The question addressed was at which thickness of a film with (110) faces the ionisation energy of ScN (rock salt) attains 3.303 eV, within 0.010 eV. It was answered by PBE calculations performed with VASP 6.6.1. For this search, computations are limited to the settings 6.4, 9.6, 12.8 and 16 Å.

At 9.6 Å, a value of 3.407 eV was obtained in the first run. The first value lies above the target. To establish which way to proceed, a second run was carried out at 16 Å. The result was 3.309 eV. The target of 3.303 eV is thus met within the tolerance, and the search is ended after two runs.